This section describes a search among 10 films that contain barium for a surface energy of 0.53 J/m², allowing 0.02 J/m². Candidates are calculated one at a time with SevenNet-l3i5 in SevenNet 0.13.0. We begin from the mean nearest-neighbour distance of the candidates, taken from earlier calculations and given in the table that follows.

```
candidate         crystal structure    film  mean nearest-neighbour distance (Å)
Ba2Bi2Se3O2(010)               C2/m   6.2 Å                               2.4321
BaAgP(11-20)               P6_3/mmc   4.4 Å                               2.7058
Ba2LaTaO6(010)                 C2/m   9.1 Å                               2.1686
BaSrTiO4(100)                  I4mm   5.9 Å                               2.1540
Ba3In2O6(101)                I4/mmm  12.4 Å                               2.2752
BaPd2As2(100)                I4/mmm   4.5 Å                               2.6120
BaCa2F6(10-10)                P-3m1   7.0 Å                               2.2814
BaSn(001)                      Cmcm  11.8 Å                               3.3190
BaNiCuAs2(100)                I-4m2   6.3 Å                               2.4932
Ba2CaB2O6(100)                 C2/m   4.2 Å                               1.7246
```

Among films that contain barium, a larger mean nearest-neighbour distance mostly goes with a lower surface energy, as earlier results show. This tells us which candidates to try first. For BaPd2As2(100), the first candidate, the calculation yields 0.39 J/m². We are below the target, so a crystal with a smaller mean nearest-neighbour distance comes next. For Ba2Bi2Se3O2(010), with 2.4321 Å, the value is 0.57 J/m². Drawing a straight line through the last two results, we expect the target near a mean nearest-neighbour distance of 2.4721 Å. The closest remaining candidate is BaNiCuAs2(100) (2.4932 Å), which yields 0.52 J/m². The result agrees with the target within the tolerance, so the search ends with this crystal.